**Choosing among crystals of three elements by effective hole mass**

Exercise: which of 11 crystals of three elements has an effective hole mass of 0.63 mₑ, within 0.08 mₑ? The effective hole mass is calculated with r2SCAN in VASP, one candidate at a time.

Each candidate's band gap is known from earlier calculations and is shown in the table.

| candidate | band gap (eV) |
|---|---|
| MgAl2C2 (P-3m1) | 2.1 |
| In2Sn3O6 (I4/mmm) | 0.4 |
| In3SbP2 (I-4m2) | 0.3 |
| Sc5Al2N7 (C2/m) | 0.8 |
| CsGaS2 (C2/c) | 3.8 |
| Ag3SCl (R3) | 1.0 |
| ZrHf3O8 (P-43m) | 4.9 |
| YAl4N5 (I4/m) | 3.0 |
| Ga4SbAs3 (Pmm2) | 0.5 |
| AlAuO2 (R-3m) | 0.9 |
| LiAg7O4 (R-3m) | 0.7 |

What do earlier results tell us? For crystals of three elements, the effective hole mass is mostly larger when the band gap is larger. We pick candidates with this in mind. The search begins with CsGaS2, which gives 2.17 mₑ. Too high. We move to a smaller band gap and choose In2Sn3O6 (0.4 eV). This gives 0.66 mₑ. This matches the target of 0.63 mₑ, so this crystal is the answer.